# Searching over strain along [001] under uniaxial stress for a target volume per atom in YN (rock salt)

Our question: at what strain along [001] under uniaxial stress does the volume per atom of YN (rock salt) reach 14.33 Å³, within 0.01 Å³? We answer it with PBEsol calculations in VASP. Keep in mind that we cannot pick any setting we like. Runs exist for -0.75, 0, +0.75 and +1.5 % and nothing else.

The first run is at +1.5 %. It gives 14.44 Å³. Physics tells us that stretching a crystal usually gives it more volume. The value is too high, so we step to 0 %. The result is 14.31 Å³. The runs at 0 % and +1.5 % sit on either side of the target. A setting between them is next: +0.75 %. It gives 14.37 Å³. No setting reaches the target. The target of 14.33 Å³ lies between the results for 0 % and +0.75 %, which are neighbours, but neither is within the tolerance. The closest is 0 %, with 14.31 Å³. A straight line between the two results reaches the target at about +0.25 %.